Searching crystals that contain lead for one with the wanted formation energy

Here is the search for a formation energy of −1.07 eV/atom, within 0.09 eV/atom, among 10 crystals that contain lead. The formation energy was calculated for one candidate at a time, with PBE in VASP.

We already have the mean atomic mass for all of them, as listed here.

| candidate | structure | mean atomic mass (u) |
|---|---|---|
| Tm3Ni3Pb4 | I-43d | 151 |
| Hg2Pb2Te3Se | Cm | 160 |
| CoRh4Pb2P | Pbam | 114 |
| SiPb | wurtzite | 118 |
| Cs2HgPbF6 | P4/mmm | 79 |
| Mg2PbO4 | spinel | 46 |
| SiSn6Pb5 | P1 | 148 |
| Ge3Pb | R3m | 106 |
| ZnCdPb4O6 | Cm | 92 |
| TaFePb2O6 | Pmm2 | 75 |

Among crystals that contain lead, a higher mean atomic mass usually goes with a higher formation energy, at least in earlier results. That steered which candidates I picked.

The search began with Mg2PbO4, giving −1.95 eV/atom. Too low, so I moved to a crystal with a higher mean atomic mass, namely Cs2HgPbF6 (79 u), which gave −2.26 eV/atom. The value for Cs2HgPbF6 moved away from the target rather than towards it, a sign that the mean atomic mass alone doesn't decide things. Being below the target, this pointed towards a higher mean atomic mass, so I took SiPb next, with a mean atomic mass of 118 u, and got 0.47 eV/atom. Fitting a straight line to the last two results gives a mean atomic mass of 96 u or so for the target. Among the rest, ZnCdPb4O6 is closest at 92 u, and its value came to −1.04 eV/atom. This crystal fits the target, so no further candidates needed checking.